For GaIn3As4 (P-43m), we look for the biaxial strain in the (001) plane at which the mean nearest-neighbour distance comes to 2.532 Å within 0.002 Å. All runs use PBEsol and are done in GPAW 26.7.0. Runs can be done at -1.5, 0, +1.5 and +3 %, but not at any setting in between or beyond.

The search begins at 0 %, with a result of 2.543 Å. The value we have is too high, and we know that stretching a crystal usually moves its atoms apart. That points us to -1.5 %. This run gives 2.531 Å. That meets the target of 2.532 Å. The search is complete after two runs.